Finding the strain along [001] under uniaxial stress at which GaMo4Se4S4 (Cm) has the desired volume per atom

At what strain along [001] under uniaxial stress does the volume per atom of GaMo4Se4S4 (Cm) reach 19.069 Å³, within 0.010 Å³? This is determined by calculations with PET-OMat-S in UPET. Only the settings -2.25, -1.5, -0.75 and 0 % are available for runs.

Starting at 0 %, the result is 19.276 Å³. The value obtained is too high. Physically, stretching a crystal usually gives it more volume. The search accordingly proceeds to -1.5 %, with a result of 19.137 Å³. The last two runs, joined by a straight line, point to about -2.23 %. At -2.25 %, the nearest setting available, the result is 19.068 Å³. This value meets the tolerance, and no further runs are needed.